Using CP2K with LDA, I searched for the pressure at which the mean nearest-neighbour distance of GePb5C4 (R3m) comes to 2.234 Å, within 0.002 Å. For this check, the available settings are 0, 1.5, 3 and 6 GPa, so the answer has to come from one of those.

The first calculation, at 1.5 GPa, gives 2.260 Å. The value so far is too high. Since pressure usually brings the atoms closer together, the next run goes to 3 GPa, which gives 2.250 Å. Drawing a straight line through the last two results puts the target near 5.4 GPa. I ran the nearest setting, 6 GPa, and got 2.233 Å. Close enough to the target of 2.234 Å. Done after three runs.